Goal: a minimum direct gap of 0.8 eV, within 0.1 eV, among 12 crystals that contain gallium. Method: LDA in SIESTA 5.4.2, applied to one candidate after another.

The formation energy of every candidate is known from earlier calculations. Here they are.

| candidate | structure | formation energy (eV/atom) |
|---|---|---|
| Ga2SeS | R3m | −0.69 |
| AlGa5As2P4 | Cm | −0.41 |
| Sc2GaInS6 | R3 | −1.40 |
| ScAl2GaN4 | Cm | −1.72 |
| Sc2GaInSe6 | R3 | −1.08 |
| Ga4As3P | Amm2 | −0.34 |
| Li5GaTeN2 | P4/mmm | −0.69 |
| AlGa3As2P2 | Cm | −0.41 |
| AlGaInSb3 | Imm2 | −0.12 |
| Ga2In3AsP4 | R3m | −0.25 |
| Ga4TeSe2S | R3m | −0.51 |
| Ga4PN3 | P-6m2 | 0.12 |

The trend holds within crystals that contain gallium. Earlier results link a higher formation energy to a smaller minimum direct gap in most cases. So the formation energy guides the choice.

Starting with AlGaInSb3, we obtain 0.3 eV. The last result is too low. So the next candidate has a lower formation energy: AlGa5As2P4, at −0.41 eV/atom. It gives 1.3 eV. The linear estimate from the last two results is a formation energy of about −0.27 eV/atom. Among the remaining candidates, Ga2In3AsP4 is nearest, with −0.25 eV/atom. The result is 0.5 eV. Drawing a straight line through the last two results gives about −0.31 eV/atom for the formation energy. Of those left, Ga4As3P (−0.34 eV/atom) is nearest: 0.8 eV. The target was 0.8 eV. This crystal meets it, so the search stops here.